## Screening of crystals of space group Immm for a target volume per atom

Among 11 crystals of space group Immm, a crystal with a volume per atom of 14.1 Å³, within 0.6 Å³, was sought. The volume per atom was calculated for one candidate at a time with LDA in VASP.

Each candidate is listed below with its mean atomic mass, which was available before the search.

\begin{tabular}{lr}
\hline
candidate & mean atomic mass (u) \\
\hline
Sb4Te3S3 & 96.60 \\
TaNb2C3 & 67.13 \\
Hf2GeSnO8 & 56.36 \\
Sc6InN7 & 34.47 \\
Zr2TiO6 & 36.26 \\
NiIr2Si6 & 67.96 \\
Rb2PdTe2 & 106.51 \\
Ti2NbWO8 & 41.71 \\
MgAg2 & 80.02 \\
Sc2AlN3 & 26.49 \\
CoPt2Si6 & 68.62 \\
\hline
\end{tabular}

The choice of candidates relied on earlier results for crystals of space group Immm, in which the volume per atom is mostly larger where the mean atomic mass is higher.

First, Sb4Te3S3 was calculated. The result is 25.6 Å³. This is above the target, so a crystal with a lower mean atomic mass was chosen next: TaNb2C3, whose mean atomic mass is 67.13 u. It gives 10.9 Å³. Connecting the last two results by a straight line gives a mean atomic mass of about 73.55 u for the target. The next candidate, CoPt2Si6 (68.62 u), gives 14.5 Å³. This crystal is the one sought, and the search ends after three runs.